# Screening crystals that contain phosphorus for a target minimum direct gap

To find a minimum direct gap of 0.629 eV within 0.080 eV among 9 crystals that contain phosphorus, candidates are calculated one at a time with DD-RSH-CAM in VASP 6.6.1. Structural relaxation was carried out beforehand with r2SCAN. For all candidates, the mean atomic mass is known beforehand and listed below.

```
candidate    structure  mean atomic mass (u)
Al2GaSbP2         Imm2                 51.23
Na2CuPS4           I-4                 33.59
AlPSe2S2            C2                 46.67
MgPbAsP     I2_12_12_1                 84.35
MgSnAsP     I2_12_12_1                 62.23
Al3Ga3AsP5        P3m1                 43.33
MgSiAsP     I2_12_12_1                 39.57
MgGeAsP     I2_12_12_1                 50.71
CuAg2PS4           I-4                 54.81
```

The choice uses the trend found earlier for crystals that contain phosphorus: a higher mean atomic mass mostly comes with a smaller minimum direct gap.

The first candidate, AlPSe2S2, gives 3.359 eV. Since the result is too high, we turn to a higher mean atomic mass and take MgPbAsP (84.35 u). It gives 0.645 eV. This result is within tolerance of the target, so this is the crystal sought.